Biaxial strain in the (0001) plane required for a target minimum direct gap in W4Te5Se3 (P3m1)

For W4Te5Se3 (P3m1), the biaxial strain in the (0001) plane giving a minimum direct gap of 0.70 eV, within 0.01 eV, is located through PBE calculations in CP2K. Structural relaxation was done separately, with rev-vdW-DF2, before these runs. Permitted settings for the runs are -0.8, 0, +0.8 and +1.6 %. Intermediate values are not available.

The first run, at 0 %, gives 0.88 eV.

The result exceeds the target. A second run at +1.6 %, to find the direction, gives 0.70 eV. At +1.6 %, with 0.70 eV, the target of 0.70 eV is met. The search took two runs.